For Nb2Al3CuRu4 (Amm2), I look for the biaxial strain in the (010) plane at which the mean nearest-neighbour distance comes to 2.6104 Å, within 0.0020 Å, using r2SCAN in VASP 6.6.1. Keep in mind that the setup allows -1.6, -0.8, 0, +0.8 and +1.6 % and nothing else.

My first run is at 0 %. It gives 2.5888 Å.

The value so far is too low. Since stretching a crystal usually moves its atoms apart, I move to +1.6 %, which gives 2.6095 Å. At +1.6 % I get 2.6095 Å, which is within range of 2.6104 Å. That takes two runs.